The aim was a lattice parameter a of 4.0410 Å for InSe (P6_3/mmc), to within 0.0030 Å, by adjusting the pressure. The calculations used PBE+D4 in CP2K 2026.2. It should be said that the calculations are restricted to 0, 0.5, 1, 1.5 and 2 GPa.

At 1.5 GPa, the calculation gives 3.9923 Å.

Because pressure usually shortens the lattice parameters, and the current value is too low, the appropriate next step is 0.5 GPa. The run there gives 4.0238 Å.

Linearly, the target would be reached at about -0.05 GPa. The nearest setting available is 0 GPa, and it yields 4.0407 Å.

This agrees with 4.0410 Å within the tolerance, so no further runs are needed.

The full set of runs, in the order in which they were carried out, is given below.

```
pressure (GPa),a (Å)
1.5,3.9923
0.5,4.0238
0,4.0407
```